The aim is to find the pressure at which NaMo2O4 (I4_1/amd) attains a maximum atomic spin moment of 0.926 μB (tolerance 0.010 μB). Calculations with revPBE in FLEUR MaX-R8.1 are used to answer this. All calculations start from geometries previously relaxed with PBEsol. The runs were restricted to 0, 3, 6 and 9 GPa, and no other settings can be evaluated.

The search begins at 0 GPa, which gives 1.167 μB.

An extreme setting was used for the first run, and the resulting value exceeded the target. The remaining settings all lie on one side of it. Of these, 6 GPa came next and gave 0.994 μB.

A straight line through the last two runs reaches the target at about 8.4 GPa. The nearest available setting, 9 GPa, gives 0.923 μB.

This meets the target within the tolerance. The search concludes after three runs.